A target interlayer binding energy among sheets that contain sulfur

This section describes a search over 12 sheets that contain sulfur. The target is an interlayer binding energy of 0.348 J/m², with a tolerance of 0.010 J/m², and each interlayer binding energy is computed with MACE-MPA-0+D3(BJ) in MACE, one candidate at a time.

The candidates and their layer spacing, as known from earlier calculations, are these:

```
candidate	form	layer spacing (Å)
WSeS	parallel, S over W	6.24
SiSnCS	parallel, Sn over Sn	7.55
WS2	turned 180°, S over S	6.64
ZrS2	parallel, S over S	6.09
SnS2	turned 180°, S over Sn	5.64
MoTeS	turned 180°, S over Te	7.04
MoS2	parallel, S over S	6.50
GaInSeS	turned 180°, Se over S	8.64
WTeS	turned 180°, S over a hollow	6.43
Ga2SeS	parallel, S over Ga	7.97
InS	turned 180°, S over a hollow	8.23
BiSbTe2S	turned 180°, Te over Te	10.76
```

In sheets that contain sulfur, as earlier results show, the interlayer binding energy mostly decreases as the layer spacing becomes larger. This served as our guide in the search.

The search begins with MoTeS. Its interlayer binding energy is 0.294 J/m².

The result is below the target. We therefore pick MoS2, whose layer spacing is smaller at 6.50 Å, and obtain 0.397 J/m².

A linear estimate from the last two results gives a layer spacing of about 6.76 Å. The closest remaining candidate is WS2, at 6.64 Å. It gives 0.333 J/m².

After three runs, the search ends without a match. The results so far and the rule that guided the search both point to a wanted crystal with a layer spacing between 6.50 Å and 6.64 Å, but none of the candidates not yet tried falls in that range. The closest result was that of WS2, at 0.333 J/m².